Finding a crystal with the wanted bulk modulus among crystals that contain arsenic

The target was a bulk modulus of 55.75 GPa, within 0.50 GPa, and the candidates were 14 crystals that contain arsenic. I calculated them one at a time with GFN1-xTB in tblite. Values of volume per atom for all candidates were available from earlier calculations, as follows:

| candidate | structure | volume per atom (Å³) |
|---|---|---|
| Al4As3P | P-4m2 | 21.6 |
| In7As2P5 | Imm2 | 27.0 |
| GaAl3As4 | P3m1 | 22.2 |
| In5AsP3N | P1 | 24.6 |
| AlGa5SbAs5 | Pm | 24.4 |
| AlGa2As2P | Cm | 22.7 |
| Ga3AsP2 | P3m1 | 23.0 |
| Al3AsP2 | P-3m1 | 17.0 |
| Al7AsP6 | R3m | 21.5 |
| Al6GaAs6N | Cm | 20.1 |
| Ga4InAs5 | I-4 | 24.2 |
| In6SbAs3P2 | Cm | 28.4 |
| GaAs | zinc blende | 24.1 |
| In6SbAsP4 | C222 | 27.9 |

In earlier results for crystals that contain arsenic, the bulk modulus was mostly lower when the volume per atom was larger, which I used to pick the next candidate.

1. First I calculated In5AsP3N. Its bulk modulus was 62.53 GPa.
2. The result was above the target, so the next candidate needed a larger volume per atom. I chose In7As2P5 (27.0 Å³), which gave 63.00 GPa.
3. The step to In7As2P5 led away from the target, against expectation, so the volume per atom did not tell the whole story. The search continued. Since the value was too high, I went for In6SbAs3P2, with a larger volume per atom of 28.4 Å³. It came out at 56.05 GPa.

That was within the tolerance of the target, so this crystal was the one I was looking for.